### Adjusting pressure to reach a chosen minimum direct gap for LiBr (wurtzite)

For LiBr (wurtzite), at which pressure does the minimum direct gap come to 7.64 eV within 0.02 eV? This is settled by G0W0@PBE calculations in ABINIT 10.8.3. These runs used structures relaxed previously with PBEsol. Only 0, 1.5, 3 and 4.5 GPa are on offer as run settings.

First run at 0 GPa: 7.40 eV. As the opening run used the end-most setting and the result was too low, the search can only go one way from here. 1.5 GPa gave 7.52 eV. The last two runs, joined by a straight line, point to roughly 3.0 GPa. Running at 3 GPa, the nearest available, gives 7.61 eV. Going the right way, though not yet far enough. At 4.5 GPa the result is 7.70 eV. Closing this one unmatched. 3 GPa is the closest result (7.61 eV), but like its neighbour it sits outside the tolerance. Since 7.64 eV lies between the results for 3 GPa and 4.5 GPa, a straight-line estimate puts it at about 3.5 GPa.